This search determines the thickness of a film with (111) faces that gives Ti (fcc) a mean nearest-neighbour distance of 2.672 Å within 0.009 Å. Each run is a PBE calculation in GPAW. The available settings are limited to 4.7, 9.5, 14.2 and 19 Å.

A first run at 19 Å yields 2.843 Å. The first run used the setting at one end of the range. Its value was too high. Only settings on one side are left, so 9.5 Å is next. It gives 2.769 Å. The change was in the right direction but too small. A run further on, at 4.7 Å, gives 2.671 Å. The result lies close enough to the target of 2.672 Å, so no further run is needed.